Suppose we want the minimum direct gap of ZrHfSi2O8 (I-4m2) to be 5.081 eV, give or take 0.007 eV. What strain along [100] under uniaxial stress is needed? Calculations with PBE, using GPAW, will tell us. The crystal structures used here had already been relaxed with PBEsol, which is a different method. Runs are possible at -2.4, -1.6, -0.8 and 0 %, and at no other settings in between or beyond these.

At -1.6 %, the first run comes out at 5.044 eV. That is too low, and a single run cannot tell us which way to go, so we make a second run at -2.4 %. It gives 5.082 eV. The result is close enough to the target value of 5.081 eV, so no further runs are needed. Interpolating between the runs we have made, exactly 5.081 eV corresponds to about -2.379 %.